### Controlling the mean nearest-neighbour distance of MgTe (NiAs type) through the thickness of a film with (10-10) faces

Calculations with r2SCAN in the unnamed plane-wave code were used to establish the thickness of a film with (10-10) faces at which MgTe (NiAs type) attained a mean nearest-neighbour distance of 2.928 Å, with a tolerance of 0.001 Å. The grid of settings comprised 7.2, 10.9, 14.5 and 18.1 Å only.

The search began at 14.5 Å, where the value was 2.932 Å. The result exceeded the target. With only one point available, the direction of change was unknown, and a further run at 10.9 Å gave 2.929 Å. The result met the target of 2.928 Å within the tolerance, so no further runs were made.